For ZnCdCl4 (single layer), we look for the biaxial strain in its plane at which the band gap equals 5.151 eV within 0.020 eV. Each run uses HSE06@PBE in GPAW. We take the crystal structures from relaxations carried out beforehand with PBE. Our calculations admit no settings other than 0, +1.2, +2.4 and +3.6 %.

At 0 %, the starting point, the calculation yields 5.344 eV. With the first run at the outermost setting and its value too high, all remaining settings lie on a single side. The calculation therefore continues with +1.2 %, which yields 5.275 eV. Drawing a straight line through the last two results, we expect the target at about +3.4 %. The nearest setting we can use is +3.6 %, which yields 5.104 eV. The last two runs, joined by a straight line, point to roughly +2.9 %. We choose +2.4 %, the nearest available setting, and find 5.195 eV. Between the neighbouring settings +2.4 % and +3.6 % the result passes the target of 5.151 eV, but neither of them lands within the tolerance. The nearest result belongs to +2.4 % and equals 5.195 eV. A straight line through both results meets the target at roughly +3.0 %.

The runs discussed so far are summarised in the following table, in chronological order.

| strain (%) | band gap (eV) |
|---|---|
| 0 | 5.344 |
| 1.2 | 5.275 |
| 3.6 | 5.104 |
| 2.4 | 5.195 |